Target lattice parameter a of HfW2N3 (P-3m1): search over the pressure

The aim is to find the pressure at which the lattice parameter a of HfW2N3 (P-3m1) reaches 3.0691 Å within 0.0020 Å. Each run uses PBE in VASP 6.6.1. Only the settings 0, 4, 8 and 16 GPa are available for calculation.

A first calculation at 0 GPa gives 3.0790 Å. The search has so far given a value that is too high. We used the fact that pressure usually shortens the lattice parameters to choose the next setting. That setting is 8 GPa. The result is 3.0575 Å. A straight line through the last two runs reaches the target at about 3.7 GPa. The nearest available setting is 4 GPa, which gives 3.0680 Å. This is within the tolerance. The search is complete.